### Matching a wanted band gap within crystals of four elements

The band gap should be 1.3 eV, within 0.2 eV. Candidates: 10 crystals of four elements, calculated in turn with PBE0@PBE in GPAW. Before the calculations, each structure was relaxed using r2SCAN. The table lists the mean atomic mass, known beforehand, for each candidate.

```json
[
  {"candidate": "Ge3Sn2Te3S2", "structure": "Cm", "mean atomic mass (u)": 90.22},
  {"candidate": "Rb2KInF6", "structure": "Fm-3m", "mean atomic mass (u)": 43.88},
  {"candidate": "K2HBrO", "structure": "P2_1/m", "mean atomic mass (u)": 35.02},
  {"candidate": "Cd5Hg3SeS7", "structure": "P3m1", "mean atomic mass (u)": 91.70},
  {"candidate": "SrZr2PbO6", "structure": "Cmmm", "mean atomic mass (u)": 57.33},
  {"candidate": "ZrSi2GeO8", "structure": "P3", "mean atomic mass (u)": 29.00},
  {"candidate": "SrCaHf2O6", "structure": "P4/mmm", "mean atomic mass (u)": 58.07},
  {"candidate": "KNa2SbS4", "structure": "I-42m", "mean atomic mass (u)": 41.88},
  {"candidate": "AlIn3As2P2", "structure": "Amm2", "mean atomic mass (u)": 72.90},
  {"candidate": "RbIn2MoF6", "structure": "Fm-3m", "mean atomic mass (u)": 52.50}
]
```

In earlier results for crystals of four elements, mean atomic mass and band gap mostly move in opposite directions: a higher mean atomic mass goes with a smaller band gap. The next candidate is chosen on that basis.

First candidate: ZrSi2GeO8, band gap 7.3 eV. Above target. Next is AlIn3As2P2, with a higher mean atomic mass of 72.90 u: 1.9 eV. The result is too high. Moving to a higher mean atomic mass, Ge3Sn2Te3S2 at 90.22 u gives 1.3 eV. This crystal meets the target within the tolerance. The search stops here.